### Ge (diamond) with the biaxial strain in the (110) plane varied to match a required volume per atom

The exercise asked at which biaxial strain in the (110) plane the volume per atom of Ge (diamond) reached 22.50 Å³, within 0.03 Å³. Calculations with r2SCAN in VASP were used to answer it. Only -1.5, -1, -0.5 and 0 % were open to calculation, so the answer had to be chosen from among these values.

We began at 0 % and obtained 22.84 Å³.

The result so far was too high. Since stretching a crystal usually gives it more volume, the next run used -0.5 %, which gave 22.66 Å³.

The linear estimate from the last two runs was about -0.94 %. The closest setting available was -1 %, and it gave 22.49 Å³.

The result was close enough to 22.50 Å³, within the tolerance, and the search stopped here.